## Screening crystals that contain aluminium by effective electron mass

The goal is an effective electron mass of 0.268 mₑ, within 0.020 mₑ. The candidates are 13 crystals that contain aluminium. We calculate them one after the other with PBE, using FLEUR. The structures used here come from an earlier relaxation with PBEsol, which is another method. The table below shows the minimum direct gap for each candidate. These values come from earlier calculations.

| candidate | structure | minimum direct gap (eV) |
|---|---|---|
| Sc3Al2InN6 | C2/m | 0.85 |
| AlP | wurtzite | 2.41 |
| Sc2AlInN4 | Pmm2 | 1.52 |
| YAlIn2N4 | Pm | 1.05 |
| AlIn2N3 | I-4m2 | 0.55 |
| Lu2ScAlO6 | P4/mmm | 2.96 |
| AlN | zinc blende | 4.13 |
| Ba2TaAlO6 | Fm-3m | 3.73 |
| AlGa2InO6 | R3 | 2.92 |
| Sc2AlInN4 | I4/mmm | 0.92 |
| AlB2PN2 | I-4m2 | 1.20 |
| YAlAsP | R3m | 1.66 |
| Al3As2P | P3m1 | 2.17 |

Which candidate comes next? For crystals that contain aluminium, earlier results help. A larger minimum direct gap there mostly means a larger effective electron mass.

The first candidate is YAlAsP. The calculation gives 0.587 mₑ.

This is too high. So we pick a crystal with a smaller minimum direct gap: AlIn2N3, with 0.55 eV. It gives 0.091 mₑ.

A linear estimate from the last two results gives a minimum direct gap of about 0.95 eV. Among the crystals left, Sc2AlInN4 (I4/mmm) is nearest, at 0.92 eV. It gives 0.309 mₑ.

The linear estimate for the minimum direct gap is about 0.85 eV. No crystal left matches it exactly. Sc3Al2InN6 comes closest with 0.85 eV and gives 0.283 mₑ.

This value is close enough to 0.268 mₑ. We have found our crystal.